Screening films with (010) faces by electron affinity

The goal is an electron affinity of 3.64 eV, within 0.06 eV. There are 11 films with (010) faces to choose from, and each is calculated with HSE06@PBE in GPAW only when needed. Before these calculations, the structures had been relaxed with another method, LDA. Earlier calculations give the band gap of each candidate, listed in the table below.

| candidate | crystal structure | film | band gap (eV) |
|---|---|---|---|
| SiGeSnN4(010) | P2_1/m | 4.7 Å | 1.06 |
| GeSnS2(010) | Cm | 7.7 Å | 1.23 |
| GeSnTe2(010) | Cm | 4.3 Å | 0.81 |
| AlGa4As5(010) | Cm | 8.0 Å | 1.66 |
| GaAlAs2(010) | Cm | 7.9 Å | 2.21 |
| Si2Ge3Sn(010) | Imm2 | 12.0 Å, H-capped | 1.19 |
| GaAl3As4(010) | Cm | 8.0 Å | 2.28 |
| AlGa2In2As5(010) | Cm | 8.2 Å | 1.67 |
| Si2N2O(010) | Cmc2_1 | 8.2 Å | 4.50 |
| ZnHg2Te2S(010) | – | 13 Å, S at the surface | 0.92 |
| K2PtS2(010) | Immm | 13.7 Å | 1.71 |

Earlier results for films with (010) faces show that those with a larger band gap mostly have a smaller electron affinity, and this guides the choice.

First, Si2N2O(010) is calculated, giving 2.94 eV. With the value below the target, GaAl3As4(010) is chosen for its smaller band gap of 2.28 eV. It yields 3.54 eV. A straight line through the last two results puts the target at a band gap of about 1.91 eV. Among the candidates left, K2PtS2(010) comes nearest (1.71 eV), and it gives 3.06 eV. Moving to K2PtS2(010) took the value away from the target. Since band gap does not tell the whole story, the search continues. Since the result is too low, we pick a crystal with a smaller band gap, namely GeSnTe2(010) (0.81 eV), and get 3.66 eV. Since the result lies within the tolerance, the search is over and this crystal is the one sought.